Among 9 crystals of space group I-4 that contain nitrogen, I looked for one with a density of 2.5 g/cm³, within 0.2 g/cm³, calculating one at a time with PBEsol in VASP. For guidance I had the mean atomic mass of all candidates already, as in this table.

| candidate | mean atomic mass (u) |
|---|---|
| MgGa2GeN4 | 36.55 |
| ScNO4 | 20.49 |
| Na2SbPN4 | 31.84 |
| NaLi3H8N4 | 6.74 |
| GaIn2AsN4 | 53.79 |
| GaIn4N5 | 59.90 |
| YScGa2N4 | 41.17 |
| NaLiAsPN4 | 23.98 |
| YGaIn2N4 | 55.54 |

To choose, I relied on what earlier results show for crystals of space group I-4 that contain nitrogen: where the mean atomic mass is higher, the density is mostly higher too.

I started with YGaIn2N4, which gave 6.2 g/cm³.

The value was above the target. Going to a lower mean atomic mass meant ScNO4, at 20.49 u, which gave 3.4 g/cm³.

A linear estimate from the last two results gives a mean atomic mass of about 9.22 u. The nearest candidate still left was NaLi3H8N4 (6.74 u), which gave 1.3 g/cm³.

The search has come to an end without a match. Going by the results so far and the rule that guided the search, the crystal we want should have a mean atomic mass between 6.74 u and 20.49 u, but none of the untried candidates falls in that range. The closest I got was ScNO4, at 3.4 g/cm³.